MgF2 (rutile): solving for the pressure at a wanted minimum direct gap

Target: minimum direct gap of MgF2 (rutile) equal to 7.344 eV within 0.030 eV, varying pressure. Method LDA, code SIESTA 5.4.2. The setting can only take the values 0, 3, 6 and 9 GPa.

A first run at 3 GPa yields 7.006 eV. Too low. With a single point the direction is unknown, so a second run at 9 GPa: 7.335 eV. The target was 7.344 eV, and this result is within the tolerance, which ends the search.